### Search among crystals of space group R-3m that contain nitrogen for a target product of resistivity and mean free path

Runs with r2SCAN in the unnamed plane-wave code are used to find a crystal with a product of resistivity and mean free path of 11.9 ×10⁻¹⁶ Ω m², within 0.5 ×10⁻¹⁶ Ω m². There are 10 crystals of space group R-3m that contain nitrogen to choose from, and they are calculated one at a time.

The volume per atom of each candidate is known from earlier calculations. The table lists these values.

```
candidate	volume per atom (Å³)
W3N2	11.34
ScZrN2	11.71
InCu2N	13.50
ZrHfN2	11.84
Zr2AlN	16.43
Mg2InN	16.94
InCd2N	18.78
Sc3N2	14.25
Al2PN	11.83
Sr2N	29.80
```

For crystals of space group R-3m that contain nitrogen, earlier results link volume per atom and product of resistivity and mean free path. A higher value of one mostly comes with a higher value of the other. The choice of candidates follows this.

Al2PN is calculated first. It gives 15.6 ×10⁻¹⁶ Ω m². This result is too high. A crystal with a smaller volume per atom is therefore next. This is W3N2, with a volume per atom of 11.34 Å³. It gives 7.8 ×10⁻¹⁶ Ω m². Too low a value calls for a larger volume per atom. The next candidate is ScZrN2, at 11.71 Å³. The result is 10.4 ×10⁻¹⁶ Ω m². The volume per atom of the wanted crystal is expected between 11.71 Å³ and 11.83 Å³. This follows from the results so far and the rule used in the search. No untried candidate falls between these values. The search closes after three runs. The nearest result is that of ScZrN2, at 10.4 ×10⁻¹⁶ Ω m².